Calculations with PBEsol in GPAW 26.7.0 were made, one candidate at a time, to find which of 13 films that contain selenium had an ionisation energy of 4.78 eV within 0.04 eV.

Each candidate's mean nearest-neighbour distance, known from previous calculations, is shown in the table below.

```
candidate        crystal structure                    film  mean nearest-neighbour distance (Å)
SrAlGaSe4(100)              P4/nbm                   7.7 Å                                 2.51
ZnCdTeSe(11-20)                R3m                   6.4 Å                                 2.50
HgSe(11-20)               wurtzite                   6.5 Å                                 2.60
BiSbTe2Se(010)                  Cm                   4.3 Å                                 2.71
ZnHgSeS(11-20)                P3m1                   6.0 Å                                 2.38
Zn3Se2S(10-10)                   –  10 Å, S at the surface                                 2.33
TlBiTeSe(11-20)                R3m                   4.4 Å                                 2.82
ZnCdSe2(010)                    Cm                   6.2 Å                                 2.45
Cd5Te4Se(010)                  R3m                   6.8 Å                                 2.71
PbSe(001)                rock salt                  15.2 Å                                 2.93
HgGeSe2(100)                Pmn2_1                   9.8 Å                                 2.44
Li2Ga2Se3S(010)                 Cm                   9.8 Å                                 2.35
AlGaSe3(010)                    Cm                   5.7 Å                                 2.38
```

The choice was guided by earlier results for films that contain selenium, in which a larger mean nearest-neighbour distance mostly went with a lower ionisation energy. The first candidate was PbSe(001), with an ionisation energy of 4.42 eV. This was too low, so a crystal with a smaller mean nearest-neighbour distance came next: TlBiTeSe(11-20), whose mean nearest-neighbour distance was 2.82 Å. It gave 4.79 eV. This was the crystal that was sought, and the search stopped after two runs.